Which biaxial strain in the (100) plane brings the density of GaAlAs2 (Cm) to its target value

At what biaxial strain in the (100) plane does the density of GaAlAs2 (Cm) come to 4.360 g/cm³, within 0.010 g/cm³? To answer this, we ran calculations with PET-MAD-S 1.6 in UPET at a sequence of settings. Only the settings -1.6, -0.8, 0, +0.8 and +1.6 % were available for runs, and no values between them have been computed.

Our starting point was 0 %, where the calculation gave 4.470 g/cm³. Since stretching a crystal usually lowers its density, and the value found so far was too high, the search shifted to +0.8 %, where the result was 4.413 g/cm³. A linear estimate from the latest two points places the target at roughly +1.54 %, and the run at the nearest setting, +1.6 %, returned 4.357 g/cm³. That is close enough to the target of 4.360 g/cm³, and no further runs were needed.